We seek the pressure at which HfO2 (fluorite) has a density of 10.714 g/cm³, to within 0.020 g/cm³, and we use PBE in Quantum ESPRESSO 7.5 to find it. The calculations cover only the settings 0, 3, 6 and 9 GPa.

At 0 GPa, the starting point, the calculation yields 10.588 g/cm³. So far the value is too low. Given that pressure raises the density, the search turns to 6 GPa, where the calculation yields 10.835 g/cm³. The last two runs, joined by a straight line, point to roughly 3.1 GPa. We choose 3 GPa, the nearest available setting, and find 10.714 g/cm³. With this value inside the tolerance, the search stops. It takes three runs in all.